### Strain normal to the plane of PbTiO3 (P4mm) versus biaxial strain in the (001) plane: search for a target value

We search for the biaxial strain in the (001) plane that brings the strain normal to the plane of PbTiO3 (P4mm) to -5.557 %, within 0.600 %, using r2SCAN calculations in VASP 6.6.1. Only the settings -2, -1, +1 and +2 % are accessible to the calculations.

We start at -2 % and obtain 6.175 %. As the value is too high and a crystal that is stretched in a plane usually gets thinner across it, the next run uses +1 %. The result is -3.265 %. A linear estimate from the last two runs gives about +1.7 %. The closest setting available is +2 %, which yields -5.342 %. This satisfies the target within tolerance, and the search ends.